The question is at which share of Ga replaced by Sc the density of Ga2O3 (R-3) reaches 4.68 g/cm³, within 0.10 g/cm³. It is answered by PBEsol calculations in the unnamed code. Runs may be carried out at 0, 25, 50, 75 and 100 %, and at no other settings.

First, 75 % is tried. This gives 4.23 g/cm³. The value is too low. Since the direction is not yet known, 50 % is tried next, and 4.72 g/cm³ is obtained. The result lies close enough to the target, and no further runs are needed. In total, two runs were made.